This protocol describes a search for the strain along [001] under uniaxial stress at which the density of CsRbTeI6 (F-43m) equals 4.704 g/cm³ within 0.005 g/cm³. All runs use PBEsol in GPAW 26.7.0. Each run must use one of the settings 0, +1.5, +3 and +4.5 %. Other settings are not available.

The first run, at +4.5 %, gives 4.668 g/cm³. Known from physics: stretching a crystal usually lowers its density. With the current value too low, the search moves to +1.5 % and obtains 4.735 g/cm³.

From a linear estimate through the two most recent runs, the target should lie at about +2.9 %. The next run is at +3 %, the nearest available setting, and gives 4.704 g/cm³. With this, the target of 4.704 g/cm³ is met within the tolerance, and the search stops.